### Screening crystals of space group Cmmm that contain oxygen by density

Here I try to find, out of 12 crystals of space group Cmmm that contain oxygen, one whose density is 3.823 g/cm³ within 0.100 g/cm³. Each candidate is calculated separately with PBEsol in VASP 6.6.1. The table gives the known mean atomic mass of each candidate.

\begin{tabular}{lr}
\hline
candidate & mean atomic mass (u) \\
\hline
La4MgZnO8 & 55 \\
TaFeTe2O2 & 87 \\
WSnO4 & 61 \\
Sr3Zr2HfO9 & 51 \\
La2YAl3O9 & 39 \\
ZrHf2VO8 & 52 \\
SbPO4 & 36 \\
LiCoO4 & 22 \\
La3TiAl2O9 & 44 \\
ZnPt3O6 & 75 \\
W2MoO9 & 51 \\
Sr2I2O & 89 \\
\hline
\end{tabular}

In earlier results for crystals of space group Cmmm that contain oxygen, the density mostly rises with the mean atomic mass, so a higher mean atomic mass points to a higher density. I picked candidates on that basis.

1. My first calculation is for La4MgZnO8 and gives 6.829 g/cm³.
2. That is too high, so I take a crystal with a lower mean atomic mass next: SbPO4, with 36 u. It gives 5.562 g/cm³.
3. The result is too high. I move to a lower mean atomic mass and try LiCoO4 (22 u), which gives 3.858 g/cm³.

This crystal meets the target of 3.823 g/cm³, which ends the search.